## Pressure and the mean nearest-neighbour distance of Fe2Si (P6_3/mmc)

For Fe2Si (P6_3/mmc), the question is which pressure gives a mean nearest-neighbour distance of 2.302 Å within 0.001 Å. Each run is a PBEsol calculation in VASP. Calculations are available only at 0, 1.5, 3 and 6 GPa.

The first run, at 1.5 GPa, gives 2.317 Å. The last result is too high. As pressure usually brings the atoms closer together, the next candidate is 6 GPa, whose run gives 2.301 Å. This value is close enough to 2.302 Å, so no further runs are needed. Total: two runs.